Which of 13 films that contain caesium has an ionisation energy of 2.68 eV, within 0.20 eV? The search answers this by calculating one candidate at a time with HSE06 in VASP. These calculations start from structures relaxed with PBE. Earlier calculations give the band gap for every candidate. They are listed below.

```json
[
  {"candidate": "CsI(110)", "crystal structure": "CsCl type", "film": "13.2 Å", "band gap (eV)": 4.28},
  {"candidate": "Cs2O(11-20)", "crystal structure": "R-3m", "film": "8.5 Å", "band gap (eV)": 1.37},
  {"candidate": "CsCl(001)", "crystal structure": "rock salt", "film": "3.5 Å", "band gap (eV)": 5.45},
  {"candidate": "Cs2RbTlI4(11-20)", "crystal structure": "–", "film": "11 Å, Tl at the surface", "band gap (eV)": 4.34},
  {"candidate": "CsRbICl(11-20)", "crystal structure": "R3m", "film": "10.2 Å", "band gap (eV)": 4.46},
  {"candidate": "CsAlBr4(100)", "crystal structure": "Pnma", "film": "12.6 Å", "band gap (eV)": 5.58},
  {"candidate": "Cs2TeCl6(111)", "crystal structure": "Fm-3m", "film": "6.2 Å", "band gap (eV)": 3.71},
  {"candidate": "CsI3(001)", "crystal structure": "Pnma", "film": "5.2 Å", "band gap (eV)": 3.03},
  {"candidate": "Cs2CdF4(001)", "crystal structure": "I4/mmm", "film": "14.9 Å", "band gap (eV)": 5.87},
  {"candidate": "Cs2CdCl4(100)", "crystal structure": "I4/mmm", "film": "5.4 Å", "band gap (eV)": 4.83},
  {"candidate": "CsRbI2(11-20)", "crystal structure": "–", "film": "11 Å, Rb at the surface", "band gap (eV)": 4.36},
  {"candidate": "CsH(110)", "crystal structure": "CsCl type", "film": "16.3 Å", "band gap (eV)": 2.68},
  {"candidate": "Cs2PdC2(11-20)", "crystal structure": "P-3m1", "film": "11.5 Å", "band gap (eV)": 1.63}
]
```

The choice of candidates is guided by earlier results. For films that contain caesium, those with a larger band gap mostly have a higher ionisation energy. A first calculation for Cs2RbTlI4(11-20) yields an ionisation energy of 5.95 eV. The target is lower than this. A smaller band gap is needed. Cs2PdC2(11-20), with 1.63 eV, yields 2.77 eV. The target of 2.68 eV is reached within the tolerance. This crystal is the answer, found after two runs.